This search seeks the pressure for which TaNbN2 (C2/m) has a volume per atom of 10.63 Å³, with a tolerance of 0.01 Å³. Each run is a PBE calculation performed in GPAW. Calculations are available only at the following settings: 0, 1.5, 3 and 6 GPa.

The initial setting is 1.5 GPa. This gives 10.79 Å³. The result up to this point is too high. Given that pressure lowers the volume per atom, the setting 3 GPa is examined next. It gives 10.73 Å³. According to a linear estimate based on the last two runs, the target should be met at about 5.5 GPa. At 6 GPa, the nearest setting that can be used, the result is 10.63 Å³. The target of 10.63 Å³ is thereby met within the tolerance, and the search stops here.